**Matching a target mean nearest-neighbour distance within a set of crystals of space group I-4m2**

Which of 10 crystals of space group I-4m2 has a mean nearest-neighbour distance of 2.4988 Å (tolerance 0.0300 Å)? Candidates are evaluated sequentially with PBEsol in VASP 6.6.1. The mean atomic mass of each candidate is known beforehand and listed below.

```
candidate  mean atomic mass (u)
SrEuGe4                    88.4
TiWO4                      49.3
VWO4                       49.8
NbSi2C3                    30.9
ZrTi2NbO8                  34.0
Ga3SbAs2                   80.1
InGeBiTe4                 129.5
YSc2BN4                    30.7
In5As4N                    88.8
LaMnRuSi2                  70.2
```

Among crystals of space group I-4m2, previous calculations indicate that those with a higher mean atomic mass mostly have a larger mean nearest-neighbour distance, which is used to select the next candidate.

The first calculation, for YSc2BN4, yields 1.9036 Å. The result is too low. Next is a crystal with a higher mean atomic mass: Ga3SbAs2, with 80.1 u. It gives 2.4991 Å. This crystal meets the criterion. The search ends after two runs.